We wanted to find the pressure at which B4As2PN (Pmm2) had a change in volume per atom of −12.67 %, give or take 0.40 %. For that we ran GFN1-xTB in tblite 0.8.0. Only the settings 1.5, 3, 4.5 and 6 GPa are admissible for the calculations.

Our first try was at 1.5 GPa, which came out at −4.68 %.

That first run, at the outermost setting, gave a value that was too high. Nothing lay past it, so we went the other way to 4.5 GPa, and the result was −10.45 %.

A straight line through the last two runs reached the target at about 5.7 GPa. The nearest setting available was 6 GPa, and it gave −12.73 %.

That fell inside the tolerance, and we were done after three runs.